Search over biaxial strain in the (001) plane for a chosen density of Ni2Cu5 (C2/m)

I want the biaxial strain in the (001) plane that brings the density of Ni2Cu5 (C2/m) to 8.934 g/cm³, within 0.010 g/cm³, and I find it through PBE calculations in GPAW. Only the following settings can be used for a run: -3, -2, -1 and 0 %.

Starting at −2 %, I get 9.025 g/cm³. The value so far is too high. Since stretching a crystal usually lowers its density, I moved to −1 %, which gave 8.941 g/cm³. The search is complete after two runs, as the result falls within the tolerance.